A target Young's modulus among crystals that contain indium

Which of 11 crystals that contain indium has a Young's modulus of 103.94 GPa, within 7.00 GPa? To answer this, PBE calculations are run in VASP 6.6.1 on one candidate after another.

Earlier calculations provide the formation energy of each candidate, and the table below summarises them.

```
candidate       structure  formation energy (eV/atom)
YScIn2N4             Pmm2                       -0.73
Y2InN3              P-3m1                       -1.06
Sc2Al3In3N8          Cmm2                       -0.82
Al3GaIn2P6           P31m                       -0.44
ScInO3                R32                       -2.52
In3SbP2             I-4m2                       -0.15
Li3In               Fm-3m                       -0.25
GaInBiAs             Pmm2                       -0.08
Li2AlIn           Heusler                       -0.18
InBAsP               Pmm2                        0.14
AlInAu       half-Heusler                       -0.25
```

Earlier results suggest a useful rule for crystals that contain indium: where the formation energy is higher, the Young's modulus is mostly lower. The search followed this rule in choosing candidates.

Starting with Li3In, the calculated Young's modulus is 36.23 GPa.

The value falls short of the target, and the search therefore moves to a lower formation energy. For Y2InN3, with a formation energy of -1.06 eV/atom, the result is 219.43 GPa.

A linear estimate from the two most recent results places the target near a formation energy of -0.55 eV/atom. Among the crystals left, Al3GaIn2P6, with -0.44 eV/atom, is closest and yields 102.73 GPa.

With this result the search is complete: this crystal is the one that was looked for, and it took three runs to find it.